Tuning the lattice parameter c of CaAl2Si2 (P-3m1) by share of Al replaced by Ga

Calculations with MACE-MPA-0, performed in MACE, are used to determine the share of Al replaced by Ga at which the lattice parameter c of CaAl2Si2 (P-3m1) equals 6.9447 Å to within 0.0030 Å. Within this study, a crystal can be evaluated at 0, 8.33, 16.67 and 25 % only.

The first run, at 0 %, gives 6.9763 Å. The first run used the extreme setting, and the value it gave is too high. Only settings on one side of the range remain, so 8.33 % is tried next. It gives 6.9633 Å. According to a linear estimate based on the last two runs, the target should be met at about 20.2 %. At 16.67 %, the nearest setting that can be used, the result is 6.9509 Å. The previous step went the right way without going far enough. A run at 25 %, beyond it, yields 6.9365 Å. The search ends without a setting that satisfies the tolerance. Between the neighbouring settings 16.67 % and 25 % the result passes the target of 6.9447 Å, but neither is close enough. The best available is 16.67 %, at 6.9509 Å. Linear interpolation places the target at about 20.3 %.

For reference, all runs discussed so far are collected below, in chronological order.

| share replaced (%) | c (Å) |
|---|---|
| 0 | 6.9763 |
| 8.33 | 6.9633 |
| 16.67 | 6.9509 |
| 25 | 6.9365 |